This section searches for the share of Hf replaced by Ta that brings the lattice parameter a of HfFe2 (cubic Laves) to 7.0280 Å, within 0.0020 Å. All runs use r2SCAN in the unnamed plane-wave code. Our runs are limited to the settings 0, 6.25, 12.5 and 25 %.

The search starts at 12.5 %, where the result is 7.0046 Å. This is too low, and one run does not show which way to move, so we make a second run at 6.25 %. It gives 7.0203 Å. The last change helps but falls short, so the next run goes further, to 0 %. It yields 7.0291 Å. The result falls within the tolerance, so no further run is needed.